Crystals of space group P3m1: locating a crystal by its Young's modulus

Calculations with SevenNet-0 in SevenNet 0.13.0, done one candidate at a time, were used to find which of 11 crystals of space group P3m1 has a Young's modulus of 45.9 GPa, within 7.0 GPa.

The table lists the mean nearest-neighbour distance for each candidate, from previous calculations.

```
candidate	mean nearest-neighbour distance (Å)
ZnInNiAs	2.49
Si5Ge2SnC4	1.99
TiVMoN3	2.07
Al2Ga3InN6	1.95
NbVCN	2.14
Ta2NbVC2	2.14
In2NiAgPd	2.67
HfSi5C6	1.91
Ni2RhMo	2.57
Al2Ga3InSb6	2.71
Mg3HgSeS3	2.51
```

Earlier results for crystals of space group P3m1 show that those with a larger mean nearest-neighbour distance mostly have a lower Young's modulus. That guides the choice here.

The calculated Young's modulus of NbVCN, the first candidate, is 273.9 GPa. Too high. Moving to a larger mean nearest-neighbour distance, I ran Al2Ga3InSb6 (mean nearest-neighbour distance 2.71 Å) and got 40.5 GPa. This crystal meets the target within the tolerance. Total: two runs.